### Finding the pressure that gives MgCO3 (R-3c) a chosen lattice parameter a

Which pressure gives MgCO3 (R-3c) a lattice parameter a of 4.5763 Å, within 0.0040 Å? To find out, we calculate the lattice parameter a with PBEsol in VASP at several settings. We can carry out runs at 0, 3, 6 and 9 GPa and at no other settings.

The first run, at 3 GPa, gives 4.6211 Å.

So far the value is too high. Physics gives a clear hint here: pressure usually shortens the lattice parameters. Following that hint, we move to 9 GPa and obtain 4.5759 Å.

This result lies within the tolerance, which completes the search.

Interpolation between the runs places exactly 4.5763 Å at about 8.95 GPa.